Adjusting the strain along [001] under uniaxial stress to bring Zn2HgTe3 (P1) to a target band gap

The task is to find the strain along [001] under uniaxial stress for which the band gap of Zn2HgTe3 (P1) equals 0.163 eV, allowing 0.004 eV. Runs are done with PBEsol in SIESTA 5.4.2. The crystal structures used here come from relaxations done with r2SCAN. We are restricted to -2.4, -1.2, 0 and +1.2 %. Any other setting cannot be run.

Run 1, at 0 %, gives 0.230 eV. Too high so far, and one run does not show which way to move. Second run at −2.4 %: 0.243 eV. Reversed direction after a step the wrong way. The run at +1.2 % gives 0.161 eV. This is close enough to 0.163 eV, so the search ends here, after three runs.